For MgZnO2 (P3m1), the biaxial strain in the (0001) plane is sought at which the volume per atom comes to 11.56 Å³, within 0.01 Å³. Each run is a calculation with PBEsol+D3(BJ) in SIESTA. The set of settings at which calculations were possible is limited to -2.25, -1.5, -0.75 and 0 %.

The first calculation, at 0 %, gives 11.62 Å³. Given that the present result is too high, and given that stretching a crystal usually gives it more volume, the appropriate next setting is -0.75 %. It gives 11.56 Å³. This value meets the target of 11.56 Å³ within the tolerance, so no further runs are required.